Search over strain along the line at right angles to a shortest lattice vector under uniaxial stress for a chosen band gap of BiSbS3 (single layer)

The target is a band gap of 1.348 eV for BiSbS3 (single layer), with a tolerance of 0.006 eV. The setting varied is the strain along the line at right angles to a shortest lattice vector under uniaxial stress. Each run uses HSE06@PBE in GPAW. The structures used here come from an earlier relaxation with PBEsol. Calculations are available only at -1.5, -0.75, 0, +0.75 and +1.5 %.

A first calculation at 0 % yields 1.400 eV. The target is lower than this. To learn which way to go, a second run is made at +1.5 %. It yields 1.293 eV.

A linear estimate from the last two runs puts the target near +0.73 %. The closest setting that can be used is +0.75 %. The run there gives 1.349 eV. This is within the tolerance. The search ends here.